**Tuning the band gap of Sc3AlGa2N6 (P3m1) by biaxial strain in the (0001) plane**

For Sc3AlGa2N6 (P3m1) I looked for the biaxial strain in the (0001) plane that gives a band gap of 3.259 eV, accepting a deviation of up to 0.030 eV. The calculations were done with HSE06 in VASP 6.6.1. The crystal structures were relaxed beforehand with PBE. Runs are available only at -1.5, 0, +1.5 and +3 %.

The first run, at 0 %, gives 3.716 eV. This is above the target, but one run alone does not show the trend. The second run, at -1.5 %, gives 3.807 eV. That step went the wrong way, so I switched to +1.5 % on the other side. It gives 3.590 eV. The direction was right, but the step was too short. The next run is at +3 %, with 3.248 eV. That meets the target within tolerance. I ended the search after four runs.